## Searching crystals that contain zinc for a given effective hole mass

Our target is an effective hole mass of 1.402 mₑ, within 0.020 mₑ, among 12 crystals that contain zinc. The effective hole mass is calculated one crystal at a time with rev-vdW-DF2 in CP2K.

Here is the band gap for each candidate, taken from earlier calculations.

| candidate | band gap (eV) |
|---|---|
| Zn3WN4 (Pmn2_1) | 2.4 |
| Zn3CdS4 (P-43m) | 1.5 |
| Zn3TeSeS (Imm2) | 0.8 |
| CdZnS2 (P-4m2) | 1.2 |
| LiZnPTeSe3 (P1) | 0.9 |
| ZnPb3Se3S (R3m) | 0.8 |
| ZnAlInSe4 (I-4) | 1.3 |
| ZnCd4HgS6 (Pm) | 0.6 |
| SrZn2P2 (P-3m1) | 0.7 |
| Zn3CdTe4 (P-43m) | 0.8 |
| Mg3ZnSe4 (P-43m) | 1.9 |
| Zn2TeS (P-4m2) | 0.7 |

Earlier results give a guide for crystals that contain zinc: when the band gap is larger, the effective hole mass is mostly larger as well.

Our first calculation, for Zn3TeSeS, gives 0.209 mₑ. The value is too low. Going to a larger band gap, the next candidate is Zn3WN4 at 2.4 eV, giving 1.408 mₑ. This crystal meets the target, and we stop after two runs.